## The mean nearest-neighbour distance of SrB6 (Pm-3m) as a function of strain along [110] under uniaxial stress

The aim is to find the strain along [110] under uniaxial stress that brings the mean nearest-neighbour distance of SrB6 (Pm-3m) to 1.900 Å, to within 0.001 Å. Calculations use r2SCAN in GPAW. Any run has to use one of -2.25, -1.5, -0.75 and 0 %.

Starting at −0.75 %, the calculation yields 1.895 Å.

Next comes 0 %, chosen because stretching a crystal usually moves its atoms apart and the value so far is too low. This run gives 1.901 Å.

Since this falls within the tolerance, no further run is needed.